Which of 9 arsenic-doped crystals has a maximum gap near the Fermi level of 0.48 eV, to within 0.01 eV? We calculate the maximum gap near the Fermi level one candidate at a time with PBE+D3(BJ) in GPAW. The change in volume per atom of each candidate is known from previous calculations and is given in the table.

| candidate | crystal structure | defect | change in volume (%) |
|---|---|---|---|
| SnSeS | P3m1 | As-doped, cell of 36 atoms | -0.7 |
| W3MoSe4S4 | P-6m2 | As-doped, cell of 36 atoms | -0.5 |
| WMoSeS3 | P3m1 | As-doped, cell of 36 atoms | -0.6 |
| W4Te3Se5 | P3m1 | As-doped, cell of 36 atoms | -1.1 |
| W2Mo2Se7S | Pm | As-doped, cell of 24 atoms | -1.0 |
| HfSnSeS3 | P3m1 | As-doped, cell of 24 atoms | -1.1 |
| GaSe | R3m | As-doped, cell of 28 atoms | -1.2 |
| WS2 | P6_3/mmc | As-doped, cell of 24 atoms | -0.1 |
| Se | P3_121 | As-doped, +3% biaxial strain in the (0001) plane, cell of 27 atoms | -1.0 |

In earlier results for arsenic-doped crystals, a larger change in volume per atom usually came with a larger maximum gap near the Fermi level. The search makes use of this.

1. First we calculate As-doped HfSnSeS3 and obtain 0.25 eV.
2. Since the value is too low, we move to As-doped WMoSeS3, which has a larger change in volume per atom (-0.6 %). The result is 0.46 eV.
3. Too low, so we pick a larger change in volume per atom. For As-doped W3MoSe4S4, with -0.5 %, we get 0.60 eV.

We did not find the crystal we were looking for. The results and the guiding rule narrow the change in volume per atom down to the range from -0.6 % to -0.5 %, yet no untried candidate on our list sits inside it. Of everything computed, As-doped WMoSeS3's value of 0.46 eV came closest.